Crystals of space group R-3m screened for a target elastic constant C33

The task is to find, among 12 crystals of space group R-3m, a crystal with an elastic constant C33 of 164.3 GPa, within 10.0 GPa. Candidates are calculated one after another with PET-OMat-S in UPET.

Values of the volume per atom from earlier calculations are available for all candidates and are listed below.

```
candidate  volume per atom (Å³)
YTaP2Cl2                  21.95
Co3Ag3Sn2                 16.13
Cu6AsP3                   15.99
Cu4Pt                     12.82
RbNbN2                    14.97
YSc2Al2N5                 10.91
Al2Ni3P                   12.08
Ge3SnTe4                  28.45
Sn6SbAs3                  32.69
AuBiSe2                   24.70
FeCu                      11.71
Si5GeN8                    8.72
```

The choice is guided by earlier results for crystals of space group R-3m, which show that those with a larger volume per atom mostly have a lower elastic constant C33.

The first candidate is Al2Ni3P, and its elastic constant C33 comes out as 339.6 GPa. The result exceeds the target. The next candidate therefore has a larger volume per atom: YTaP2Cl2 (21.95 Å³), which gives 62.8 GPa. A linear estimate from the last two results suggests a volume per atom of about 18.33 Å³. The closest remaining candidate is Co3Ag3Sn2, at 16.13 Å³, which yields 164.9 GPa. The result falls within the tolerance, and the search among the crystals stops here after three runs.